# Searching crystals that contain cadmium for a wanted minimum direct gap

Among 11 crystals that contain cadmium, which one reaches a minimum direct gap of 0.86 eV, within 0.10 eV? We calculate the minimum direct gap with HSE06@PBE in GPAW, candidate by candidate. Before these calculations, all structures had been relaxed with PBE.

The mean atomic mass is available for all candidates:

| candidate | structure | mean atomic mass (u) |
|---|---|---|
| Cd2TeSe | R3m | 108 |
| Zn4CdTe4S | Imm2 | 92 |
| K6CdTe4 | P6_3mc | 78 |
| Ta2Cd2O7 | Fd-3m | 64 |
| AlInCdO4 | Imma | 45 |
| ZnCd2PbSe4 | P3m1 | 102 |
| CdPdO2 | Pmna | 63 |
| MgCdPb2O4 | Pm | 77 |
| Cd2SeSO8 | Pm | 39 |
| Ga2CdO4 | spinel | 45 |
| Cd2SnO4 | spinel | 58 |

Earlier results on crystals that contain cadmium help here. Where the mean atomic mass is higher, the minimum direct gap is mostly smaller. The next candidate is chosen on this basis.

Starting with Cd2SeSO8, we obtain 4.29 eV. We are above the target. We pick a crystal with a higher mean atomic mass. That is Cd2TeSe, with 108 u, and it gives 0.80 eV. This is the crystal we wanted. No further candidates are needed.